## Si3Ge3N8 (P-6): locating a target band gap as a function of strain along [0001] under uniaxial stress

A target band gap of 2.836 eV for Si3Ge3N8 (P-6), within 0.010 eV, is approached by varying the strain along [0001] under uniaxial stress, with each run computed using LDA in SIESTA. Structural relaxation was performed separately, using PBE, before the properties were computed. Runs could be performed at -2, -1, 0, +1 and +2 % only.

The first run, at 0 %, gives 2.901 eV. Being too high, this value is followed by a second run at +2 %, which is needed to determine the direction of change and gives 2.716 eV. From a straight line through the two most recent results, the target is expected at about +0.7 %. At +1 %, the nearest available setting, 2.838 eV is obtained. The target of 2.836 eV is thus met within the tolerance, and no further runs were required.